# Searching over the strain along [1-100] under uniaxial stress for a target uniaxial stress in Mo2SeS3 (P3m1)

The task is to find the strain along [1-100] under uniaxial stress at which Mo2SeS3 (P3m1) has a uniaxial stress of -6.57 GPa, within 0.60 GPa. The calculations are carried out with rev-vdW-DF2 in CP2K. Calculations can only be run at the following settings: -3, -1.5, +1.5 and +3 %.

The first run, at +3 %, gives 5.36 GPa. At this stage the value is too high. We know that more stretching needs more tensile stress, so we move to +1.5 % and obtain 2.79 GPa.

From a straight line through the two most recent points, the target lies near -4.0 %. At -3 %, the nearest available setting, the result is -6.27 GPa. As this falls within the tolerance, we stop the search, having made three runs in total.

Below is a summary of all the runs, kept in the order in which they were made.

| strain (%) | uniaxial stress (GPa) |
|---|---|
| 3 | 5.36 |
| 1.5 | 2.79 |
| -3 | -6.27 |